# Finding the biaxial strain in the (0001) plane that gives Ga4Se3S (R3m) a set density

The density of Ga4Se3S (R3m) depends on the biaxial strain in the (0001) plane. We look for the setting that gives 4.74 g/cm³, within 0.01 g/cm³. Each run uses PET-OMat-S+D3(BJ) in UPET. Only a fixed set of settings is available: -1.6, -0.8, 0, +0.8 and +1.6 %.

Run one uses -1.6 % and yields 4.92 g/cm³. Our current result is too high. Because stretching a crystal usually lowers its density, we choose 0 % next. That run gives 4.80 g/cm³.

We draw a straight line through the last two results. It hits the target near +0.80 %. We run at +0.8 %, the closest setting, and get 4.74 g/cm³. The result is within the tolerance, so no further run is needed.